## A screen of point defects in crystals that contain tellurium for a chosen change in volume per atom

Using PBE+D3(BJ) in VASP, we calculate the change in volume per atom of 13 point defects in crystals that contain tellurium one by one until a value of 3.3 %, within 0.2 %, is found.

As a starting point, the table below gives the distance to the site's neighbours of each candidate, taken from earlier calculations.

```
candidate      crystal structure                      defect  mean distance to neighbours (Å)
Hf2Te2SeS                   P3m1  Nb-doped, cell of 36 atoms                            2.819
Sb2Te2Se                      Cm                       25% I                            3.225
ScSbTe2Se                    R3m   P-doped, cell of 35 atoms                            2.536
Bi3Sb3Te5Se4                  Cm   I-doped, cell of 30 atoms                            3.309
WMoTe2S2                    P3m1  Sb-doped, cell of 24 atoms                            2.778
ZrHfTe3Se                   P3m1  Sb-doped, cell of 36 atoms                            2.872
Sb2Te3                      R-3m  As-doped, cell of 35 atoms                            2.958
Sc2BiSbTe2Se4                 P1   P-doped, cell of 30 atoms                            2.644
BiSb3Te4S2                   R3m  Se-doped, cell of 30 atoms                            2.903
Sn4Te3S5                      Cm                      25% Al                            2.529
GaInTeSe                   P-6m2  Cd-doped, cell of 32 atoms                            2.788
PtTeS                       P3m1   I-doped, cell of 27 atoms                            2.696
Sb4Te3Se3                     P1  As-doped, cell of 30 atoms                            2.927
```

Earlier results for point defects in crystals that contain tellurium show a tendency for the change in volume per atom to be larger when the distance to the site's neighbours is larger. This is used to guide the selection. For P-doped Sc2BiSbTe2Se4, the first candidate, the change in volume per atom comes out as -2.2 %. The value falls short of the target, so we turn to a larger distance to the site's neighbours and calculate Sb2Te2Se with 25% I (3.225 Å), which yields 3.2 %. The search thus ends with this crystal, which meets the target within the tolerance.